Take 15 films that contain iron. We look for a maximum atomic spin moment of 2.748 μB, with a tolerance of 0.060 μB. We calculate one crystal after another with PBE in GPAW 26.7.0.

First, the known values. Earlier calculations give each candidate's density of states near the Fermi level, as listed here.

| candidate | crystal structure | film | DOS within 0.2 eV of the Fermi level (states/eV per atom) |
|---|---|---|---|
| FeNi3B2(110) | Fmm2 | 7.3 Å | 0.84 |
| Fe4Ni3(110) | C2/m | 7.9 Å | 1.06 |
| MnFe2Ni(110) | Pmmm | 4.1 Å | 1.13 |
| FeNiB2(010) | Amm2 | 5.8 Å | 0.64 |
| MnFe6(100) | C2/m | 4.4 Å | 1.30 |
| NbFe6Ge6(10-11) | P6/mmm | 3.8 Å | 0.86 |
| Fe3Si(111) | Cu3Au type | 8.3 Å | 0.67 |
| Fe3Sb4As2(010) | – | 10 Å, As at the surface | 0.78 |
| TiFe2Mo(110) | P4/mmm | 4.2 Å | 1.02 |
| Fe3Si2Ge(10-10) | – | 7 Å, Ge at the surface | 0.87 |
| Fe2Au3(001) | – | 10 Å, Fe at the surface | 1.15 |
| FeCoB2(100) | Pmn2_1 | 7.5 Å | 0.62 |
| FeCo4(001) | Immm | 18.9 Å | 1.04 |
| MnFeGe4(100) | I422 | 8.9 Å | 0.71 |
| FeB(001) | Cmcm | 8.8 Å | 0.81 |

Among films that contain iron, earlier results link the two properties. A higher density of states near the Fermi level mostly comes with a larger maximum atomic spin moment. That guides the next choice.

The first candidate is Fe3Si(111). Its maximum atomic spin moment comes out at 2.278 μB.

The result is too low, so the next density of states near the Fermi level should be higher. FeB(001) has 0.81 states/eV per atom. It gives 1.779 μB.

That is a step back. FeB(001) moved away from the target, against the trend. So the density of states near the Fermi level alone does not decide it. We fell short. So we pick MnFe2Ni(110), which has a higher density of states near the Fermi level of 1.13 states/eV per atom. The result is 3.615 μB.

A linear estimate from the last two points says the density of states near the Fermi level should be about 0.98 states/eV per atom. The closest remaining candidate is TiFe2Mo(110), with 1.02 states/eV per atom. Its result is 0.706 μB.

Draw a straight line through the last two results. It puts the target at a density of states near the Fermi level of about 1.10 states/eV per atom. Of the crystals left, Fe4Ni3(110) comes nearest, at 1.06 states/eV per atom. It gives 2.721 μB.

That result falls inside the tolerance. The search ends here with this crystal, after five runs.